Screening crystals of space group P4/mmm that contain phosphorus for a crystal with a given maximum zone-centre phonon frequency without LO shift

Using PBEsol in VASP 6.6.1, we calculate the maximum zone-centre phonon frequency without LO shift of 15 crystals of space group P4/mmm that contain phosphorus one by one until a value of 332.0 cm⁻¹, within 10.0 cm⁻¹, turns up. Earlier calculations give the following values of mean nearest-neighbour distance for the candidates:

| candidate | mean nearest-neighbour distance (Å) |
|---|---|
| CsCd4P3 | 2.774 |
| Ca2MgPN | 2.393 |
| InPt5P | 2.532 |
| Y2PCl3 | 2.655 |
| BaPd2P2 | 2.616 |
| Al2PN | 2.303 |
| CaYPS | 2.803 |
| YInP2 | 2.764 |
| Mg6SbPN2 | 2.282 |
| GaPt5P | 2.518 |
| CaMg2PN | 2.312 |
| AlPt5P | 2.522 |
| Na2Mg3P2S | 2.613 |
| YScP2 | 2.719 |
| SrCaPCl | 2.851 |

We choose candidates with one rule in mind: in earlier results for crystals of space group P4/mmm that contain phosphorus, those with a larger mean nearest-neighbour distance mostly had a lower maximum zone-centre phonon frequency without LO shift.

First up is AlPt5P, which gives 364.3 cm⁻¹. The value is above the target. A larger mean nearest-neighbour distance is therefore sought, and Na2Mg3P2S (2.613 Å) is calculated next, giving 400.4 cm⁻¹. Na2Mg3P2S does not follow the rule of thumb: its result lies further from the target. Other things besides the mean nearest-neighbour distance matter, and the search continues. Since the value exceeded the target, the next candidate had a larger mean nearest-neighbour distance. This was YScP2 (2.719 Å), which gave 337.2 cm⁻¹. The value is within the tolerance, so the search ends with this crystal after three runs.